The target was a volume per atom of 29.277 Å³, with a tolerance of 0.600 Å³, and the candidates were 11 crystals that contain lead. Each run used PBEsol in VASP and covered a single candidate.

For every candidate, the mean atomic mass had been known beforehand. The table below gave it.

```
candidate           mean atomic mass (u)
Ba3Ta2PbO9 (P-3m1)                  75.0
ZnPb2SeS2 (P3m1)                   103.8
Si5Ge6Pb (Cm)                       65.3
Pb5Sb (R32)                        193.0
Ge2SnPb (R3m)                      117.8
Pb6Te2SeS3 (C2/m)                  139.5
Pb5SeS4 (R-3m)                     124.3
CaTi2PbO6 (Cmcm)                    43.9
Ru4Ge3Pb (R3)                      103.7
Sr2ZrPbO6 (Amm2)                    57.0
ZrNb2Pb3O9 (Cmmm)                   69.5
```

Earlier data on crystals that contain lead showed a higher mean atomic mass mostly paired with a larger volume per atom. The next candidate was chosen with this in mind. The search started with Ru4Ge3Pb. Its volume per atom was 15.259 Å³. Since the value was below the target, the search moved to a higher mean atomic mass with Pb5Sb, at 193.0 u, which gave 29.369 Å³. This crystal fell within the tolerance, so the search was complete after two runs.